Calculations with PBEsol, run in VASP, were used to find the biaxial strain in the (0001) plane that brings the density of MgZn3S4 (P3m1) to 3.52 g/cm³, allowing a deviation of 0.01 g/cm³. For this question the available runs cover 0, +1, +2 and +3 % only.

The opening run is made at 0 % and comes out at 3.61 g/cm³. Given that stretching a crystal usually lowers its density, a result that is too high calls for a move toward +1 %. The run there gives 3.57 g/cm³. By a linear estimate from the last two runs, the target should lie near +2.2 %. Using the closest available setting, +2 %, gives 3.52 g/cm³. This meets the target of 3.52 g/cm³ within the tolerance, and the search is complete.